For KRuO4 (I4_1/a), the biaxial strain in the (001) plane that gives a density of 3.077 g/cm³, within 0.007 g/cm³, is sought with PET-OMat-S calculations in UPET. Only the settings 0, +1.5, +3 and +4.5 % are available for runs.

At 0 %, the result is 3.129 g/cm³.

The current value is too high. As stretching a crystal usually lowers its density, the search steps to +1.5 % and obtains 3.079 g/cm³.

That meets the target of 3.077 g/cm³ within tolerance. The search stops here, after two runs.